## Finding the biaxial strain in the (11-20) plane at which GaInAs2 (P3m1) reaches a target band gap

I looked for the biaxial strain in the (11-20) plane that brings the band gap of GaInAs2 (P3m1) to 0.469 eV, within 0.010 eV, using mBJ in VASP and trying one setting after another. Before these calculations, the structures were relaxed with r2SCAN. I should add that I can only run the calculations at -0.75, 0, +0.75 and +1.5 % and at nothing in between.

At 0 %, the first calculation came out at 0.576 eV. Since the result was too high and one point alone gives no direction, I added a run at +1.5 %, which came out at 0.368 eV. The last two runs, joined by a straight line, point to about +0.77 %. I ran the nearest setting available, +0.75 %, which came out at 0.472 eV. Since this lies within the tolerance, the search was complete after three runs.